### Finding the share of Te replaced by S that gives ZnHgTeSe (P3m1) a target transverse speed of sound

This section searches for the share of Te replaced by S at which ZnHgTeSe (P3m1) has a transverse speed of sound of 1.711 km/s, within 0.008 km/s. The runs use PBE in the unnamed plane-wave code. No values are stored for settings other than 0, 33.3, 66.7 and 100 %.

The first run, at 33.3 %, gives 1.654 km/s.

One run cannot show the direction, and this one came out too low. The next run, at 66.7 %, gives 1.696 km/s.

The change went the right way and fell short, so the search continues to 100 %, where the result is 1.738 km/s.

The search ends without a match. Results for the neighbouring settings 66.7 % and 100 % enclose the target of 1.711 km/s, yet both fall outside the tolerance. Of the two, 66.7 % comes closest, at 1.696 km/s. Linear interpolation places the target at about 79 %.

Each run mentioned so far is given below, in order of execution.

| share replaced (%) | transverse speed of sound (km/s) |
|---|---|
| 33.3 | 1.654 |
| 66.7 | 1.696 |
| 100 | 1.738 |